Choosing from lead-doped crystals on the basis of change in volume per atom

Candidates are drawn from 14 lead-doped crystals, and for each in turn the change in volume per atom is calculated with r2SCAN in VASP. The aim is a value of 0.493 %, within 0.100 %.

For each candidate, the distance to the site's neighbours has already been calculated. The values are as follows.

| candidate | crystal structure | defect | mean distance to neighbours (Å) |
|---|---|---|---|
| TlCl | rock salt | Pb-doped, cell of 32 atoms | 2.9673 |
| Y2Sc2InN5 | R3m | Pb-doped, cell of 40 atoms | 2.3611 |
| Y3Sc4N7 | R3m | Pb-doped, cell of 42 atoms | 2.4342 |
| Al5Mo | P6_322 | Pb-doped, cell of 36 atoms | 2.8739 |
| SrAgAs | P6_3/mmc | Pb-doped, cell of 24 atoms | 2.8463 |
| SrCaSb | I4/mmm | Pb-doped, cell of 30 atoms | 3.4089 |
| TiAl | WC type | Pb-doped, cell of 36 atoms | 2.9481 |
| Nb | bcc | Pb-doped, cell of 32 atoms | 2.9509 |
| LaAlO3 | R-3c | Pb-doped, cell of 40 atoms | 2.6995 |
| ScVO4 | I4_1/a | Pb-doped, cell of 24 atoms | 2.0602 |
| Al2B3N5 | R3m | Pb-doped, cell of 40 atoms | 2.1282 |
| Al4GaSb4As | Cm | Pb-doped, cell of 30 atoms | 2.8973 |
| Sc6FeSb2 | P-62m | Pb-doped, cell of 27 atoms | 3.0620 |
| Sc6In2O | Fm-3m | Pb-doped, cell of 36 atoms | 3.1983 |

In earlier results for lead-doped crystals, those with a larger distance to the site's neighbours have mostly shown a smaller change in volume per atom. The search makes use of this.

For Pb-doped Sc6In2O, the first candidate, the change in volume per atom comes out at 0.186 %. The result falls short of the target. The next candidate is therefore Pb-doped Sc6FeSb2, whose distance to the site's neighbours is smaller at 3.0620 Å, and it yields 0.509 %. That result is within the tolerance, and this crystal is therefore the one sought.